### Setting pressure for a target lattice parameter a in KLaO2 (R-3m)

This entry seeks the pressure at which KLaO2 (R-3m) has a lattice parameter a of 3.678 Å. A deviation of 0.004 Å is accepted. The runs use PET-MAD-S 1.6 in UPET. Each run must use one of the settings 0, 2.5, 5 and 7.5 GPa.

A first calculation at 0 GPa yields 3.709 Å. It is known that pressure usually shortens the lattice parameters. The value reached so far is too high. The next run therefore uses 5 GPa. Its result is 3.651 Å. By a linear estimate, the target lies near 2.7 GPa. The next run uses 2.5 GPa, which is nearest. It gives 3.677 Å. This value counts as a match for the target of 3.678 Å. The search ends here.

The following table records each run described above, from first to last.

| pressure (GPa) | a (Å) |
|---|---|
| 0 | 3.709 |
| 5 | 3.651 |
| 2.5 | 3.677 |